Our task is to find the biaxial strain in the (100) plane for which the density of CaTiSiO5 (C2/c) comes to 3.26 g/cm³, allowing a deviation of 0.01 g/cm³. The calculations are done with rigid-ion Morse in LAMMPS 22 Jul 2025. Runs were not possible at arbitrary settings. We could use 0, +1.5, +3 and +4.5 % and no others.

A first run at 0 % returns 3.48 g/cm³. The result so far is too high. Since stretching a crystal usually lowers its density, the next setting should lie on the side that corrects this, so we ran +3 %, which gave 3.33 g/cm³. From a linear estimate based on the last two runs, about +4.4 % should reach the target. The closest setting available is +4.5 %, giving 3.26 g/cm³. This meets the target within the tolerance, and the search stops here. All together, three runs were made.